At what strain along the line at right angles to a shortest lattice vector under uniaxial stress does the electron affinity of BiSb3Te4Se2 (single layer) come to 4.52 eV, within a tolerance of 0.01 eV? Calculations with PBEsol in GPAW are used to find out. Calculations for this entry are available only at -0.8, 0, +0.8 and +1.6 %.

A first calculation at 0 % returns 4.40 eV.

That falls short of the target, but one run alone does not reveal the direction to take. A second run at -0.8 % yields 4.35 eV.

A linear estimate from the last two results puts the target near +1.92 %, so the next run is at +1.6 %, the closest setting available, and gives 4.51 eV.

With this the result falls inside the tolerance, so no further runs are needed.